To find which of 11 crystals that contain strontium reaches an elastic constant C12 of 25.72 GPa within 4.00 GPa, the candidates are calculated one after another with CP2K at the PBEsol level.

Earlier calculations provide the formation energy for every candidate, as summarised below.

| candidate | formation energy (eV/atom) |
|---|---|
| Sr3Ga (Fm-3m) | 0.010 |
| SrAg2S2 (I4_1/amd) | −0.889 |
| SrAlSnH (P3m1) | −0.453 |
| SrSiO3 (cubic perovskite) | −2.858 |
| SrPtSn3 (I4mm) | −0.581 |
| SrPtSi3 (I4mm) | −0.742 |
| BaSr3Sb2O (I4mm) | −1.607 |
| SrIn2 (P6/mmm) | −0.440 |
| Sr2TiPbO6 (P4/mmm) | −2.380 |
| SrMoO3 (cubic perovskite) | −2.510 |
| SrHfO3 (cubic perovskite) | −3.519 |

Since earlier results for crystals that contain strontium show that those with a higher formation energy mostly have a lower elastic constant C12, the formation energy of each candidate offered a guide to where its elastic constant C12 would lie.

The search starts with SrAg2S2, for which the calculation gives 13.43 GPa. Since the target is undershot, the next candidate is Sr2TiPbO6, whose formation energy is lower at −2.380 eV/atom, and it returns 69.79 GPa. A straight line through the last two results puts the target at a formation energy of about −1.214 eV/atom. Of the remaining candidates, BaSr3Sb2O comes nearest with −1.607 eV/atom, and it gives 23.34 GPa. The crystal thus satisfies the requirement, and the search concluded after three runs.